Which of 10 crystals of space group C2 has a band gap of 2.8 eV, within 0.2 eV? To answer this, we calculate the band gap with PBEsol in SIESTA 5.4.2, one candidate at a time. Before these calculations, the structures had been relaxed with another method, PBE.

We start from the mean atomic mass, which is known for all candidates. It is listed here:

| candidate | mean atomic mass (u) |
|---|---|
| Ge4Se5S3 | 65.1 |
| HfTiSi2Ge2 | 71.3 |
| ScGaSi2O7 | 25.7 |
| MgHfSi2O7 | 33.7 |
| Si4Ge3CO16 | 24.9 |
| Mg6BiSbAs2 | 62.6 |
| Zr6TiGeO16 | 38.5 |
| Si3Ge3N8 | 29.6 |
| CdSi2SnO7 | 36.3 |
| Si3Ge | 39.2 |

For crystals of space group C2, a higher mean atomic mass has mostly gone together with a smaller band gap in earlier results. We use this to decide which candidate to try.

First we calculate Mg6BiSbAs2 and obtain 0.5 eV.

That is too low, so the next candidate should have a lower mean atomic mass: Si3Ge, at 39.2 u. It gives 0.0 eV.

The result for Si3Ge moved away from the target, against the rule of thumb. So the mean atomic mass is not all that counts. The search continues. As the value falls short of the target, a crystal with a lower mean atomic mass is chosen next. This is Si4Ge3CO16, at 24.9 u, and the result is 4.2 eV.

Joining the last two results with a straight line points to a mean atomic mass near 29.7 u. The closest remaining candidate is Si3Ge3N8, at 29.6 u, which yields 2.7 eV.

With this result the search ends: this crystal is the one that was looked for.